Finding the strain along [0001] under uniaxial stress that gives MgPbSeS (R3m) the volume per atom we want

Which strain along [0001] under uniaxial stress gives MgPbSeS (R3m) a volume per atom of 23.94 Å³, to within 0.02 Å³? We find out by calculating with PET-OMat-S in UPET. The settings we can actually compute are -2.4, -1.2, 0, +1.2 and +2.4 %, and that is the full list.

We start at 0 % and get 23.83 Å³. Right now we are too low. Here the physics helps: stretching a crystal usually gives it more volume. That points us to +1.2 %, which gives 23.94 Å³. That falls inside the tolerance around the target, and we are done after two runs.